**Crystals of space group Pnnm: selection by minimum direct gap**

Which of 12 crystals of space group Pnnm has a minimum direct gap of 1.806 eV, within 0.100 eV? To answer this, the minimum direct gap is calculated for one candidate at a time with r2SCAN in VASP. Before these calculations, all structures had been relaxed using PBE.

The table below gives the mean atomic mass of each candidate, which is available in advance.

| candidate | mean atomic mass (u) |
|---|---|
| GaHO2 | 25.7 |
| FeP2 | 39.3 |
| FeTe2 | 103.7 |
| MoP2O8 | 26.0 |
| P2TeO8 | 28.9 |
| FeAs2 | 68.6 |
| InS | 73.4 |
| AlH3 | 7.5 |
| WP2O8 | 34.0 |
| RuAs2 | 83.6 |
| FeS2 | 40.0 |
| Al2O3 | 20.4 |

Guided by earlier results for crystals of space group Pnnm, in which a higher mean atomic mass mostly came with a smaller minimum direct gap, the search picks its candidates accordingly.

Calculation begins with FeAs2, which gives 0.655 eV. The value is below the target. Moving to a lower mean atomic mass, the search turns to FeP2 (39.3 u), which gives 0.882 eV. A lower mean atomic mass is needed after this low result, and Al2O3, at 20.4 u, is calculated next, giving 3.978 eV. From a straight line through the two latest points, a mean atomic mass of about 33.7 u is expected to meet the target. Next comes WP2O8, whose mean atomic mass of 34.0 u is the closest available, with a result of 1.848 eV. With this value inside the tolerance, the search is complete after four runs.